We look for the share of Cl replaced by Br at which AgCl (rock salt) has a density of 5.68 g/cm³, within 0.04 g/cm³. All runs use GFN1-xTB in tblite 0.8.0. Runs are possible only at 0, 25, 50, 75 and 100 %.

We start at 50 % and obtain 5.84 g/cm³. Too high. One point gives no direction, so the second run is at 100 %, giving 6.20 g/cm³.

The last two runs, joined by a straight line, point to about 28 %. The nearest setting available is 25 %, which gives 5.67 g/cm³. This is within tolerance of the target, so the search ends.